Using SCAN in GPAW 26.7.0, we will calculate the minimum direct gap of 13 crystals that contain aluminium one by one until we find one at 1.724 eV, allowing a deviation of 0.100 eV. Before these calculations, the crystal structures had been relaxed with r2SCAN. To guide the choice, the table below gives the known mean atomic mass for every candidate.

| candidate | mean atomic mass (u) |
|---|---|
| Mg2AlCuSe4 (I-42m) | 56.88 |
| GaAlAs2 (P-4m2) | 61.64 |
| LaYAl2O6 (P-3m1) | 37.78 |
| AlIn2As2P (I-4m2) | 72.91 |
| BaHfAl2O6 (P4/mmm) | 46.58 |
| Al3GaIn2As3P3 (Cm) | 58.17 |
| Al4Sb3P (Pmm2) | 63.02 |
| Al3AsP2 (I-4m2) | 36.30 |
| TaAlSiGeO8 (I-4m2) | 36.39 |
| Al3GaH12 (R-3m) | 10.17 |
| Al7GaAs8 (P-4m2) | 53.62 |
| AlInAs2 (P-4m2) | 72.91 |
| ZnAlNO (Pmc2_1) | 30.59 |

Here a trend helps: among crystals that contain aluminium, a higher mean atomic mass mostly goes with a smaller minimum direct gap, according to earlier results. This guides which candidate to try next. As a first try, ZnAlNO gives 2.868 eV. That is too high, so next is a crystal with a higher mean atomic mass: BaHfAl2O6, at 46.58 u. It gives 2.890 eV. The result for BaHfAl2O6 moved away from the target, against the rule of thumb. So mean atomic mass is not all that counts, and the search continues. Because the result is too high, we choose Al4Sb3P, whose mean atomic mass of 63.02 u is higher. Its result is 0.929 eV. A straight line through the last two results puts the target at a mean atomic mass of about 56.36 u. Among the crystals left, Mg2AlCuSe4 comes nearest (56.88 u), and it gives 1.911 eV. Next, we draw a straight line through the last two results. It meets the target near a mean atomic mass of 58.05 u, so we take Al3GaIn2As3P3, the closest remaining candidate at 58.17 u, and get 1.713 eV. Here we have found the crystal we wanted, after five runs.